The target is a band gap of 2.00 eV, with a tolerance of 0.30 eV, among 14 crystals of space group P3_121. Each candidate is calculated separately with LDA in GPAW. These runs start from structures that had already been relaxed with PBEsol.

The table below gives the known mean atomic mass of each candidate.

```
candidate,mean atomic mass (u)
HgS,116
BeCl2,27
B2O3,14
Te,128
Al2O3,20
BeF2,16
BeH2,4
GeO2,35
MgF2,21
SrLi2SiO4,24
Se,79
CdF2,50
HgTe,164
ZnF2,34
```

For crystals of space group P3_121, earlier results link a higher mean atomic mass to a smaller band gap in most cases. This is used to pick the next candidate.

1. I started with BeF2 and got a band gap of 7.98 eV.
2. That is too high, so the next pick has a higher mean atomic mass: Te, with 128 u. It gives 0.00 eV.
3. From the last two results, the linear estimate is a mean atomic mass of about 100 u. Among those left, HgS is nearest with 116 u. It gives 0.00 eV.
4. The last result lies below the target. Going to a lower mean atomic mass, the choice is Se with 79 u, giving 0.31 eV.
5. Too low. The next candidate is CdF2, whose mean atomic mass is lower at 50 u, and it gives 1.96 eV.

This is close enough to 2.00 eV, and the search ends here after five runs.